The question is which of 9 crystals of four elements has an effective electron mass of 1.9 mₑ, within 0.1 mₑ. We calculate the effective electron mass with PBE+D3(BJ) in VASP, one candidate at a time. From earlier calculations, we already know the band gap of each candidate:

\begin{tabular}{lrr}
\hline
candidate & structure & band gap (eV) \\
\hline
Sb2Te2ICl & P3m1 & 0.598 \\
GaInSeS & P6\_3mc & 0.586 \\
Bi3SbTe3Se3 & Pm & 0.345 \\
Bi4TeSeS4 & Cm & 0.434 \\
CuPH2O2 & C2/m & 1.064 \\
AgSbH4O4 & P2/m & 0.825 \\
YTaBr5Cl3 & P1 & 1.364 \\
Nb2PbSb2O9 & I4/mmm & 1.206 \\
AlB3PN3 & Cm & 1.170 \\
\hline
\end{tabular}

For crystals of four elements, the band gap and the effective electron mass have mostly risen together in earlier results: a larger band gap, a larger effective electron mass. That tells us where to look next.

1. So we try AlB3PN3 first, and the effective electron mass is 0.6 mₑ.
2. We're under the target, so the next candidate should have a larger band gap. YTaBr5Cl3 has 1.364 eV, and it comes out at 1.9 mₑ.

This result falls within the tolerance, which makes this crystal the one being looked for.